Among 11 crystals that contain niobium, the aim is to find a crystal with a shear modulus of 36 GPa, within 5 GPa. Each candidate is calculated in turn, using vdW-DF-cx in SIESTA.

For each candidate, the volume per atom is known from previous calculations. The values are as follows.

```
candidate,volume per atom (Å³)
NbIr3 (Cu3Au type),14.730
BaCaNb2O6 (Fm-3m),13.263
CsNbSe3 (cubic perovskite),27.207
NbS2 (CdI2 type),18.467
NbMo2 (Fmmm),16.119
LiNbO3 (R3c),10.696
TaNb (CsCl type),17.725
BaSrNb2O6 (Fm-3m),13.425
NbRh3 (Cu3Au type),14.371
LiNbCl6 (R-3),22.721
BaNb2PbO6 (Fm-3m),13.545
```

Earlier results for crystals that contain niobium indicate that a larger volume per atom mostly goes with a lower shear modulus, and the workflow uses this to choose among the candidates.

Starting the search, NbIr3 is calculated first and gives 222 GPa.

With the last result too high, CsNbSe3 is chosen next for its larger volume per atom of 27.207 Å³. Its calculation gives 38 GPa.

Since the result lies within the tolerance around the target of 36 GPa, this crystal is the one sought, and the search is complete.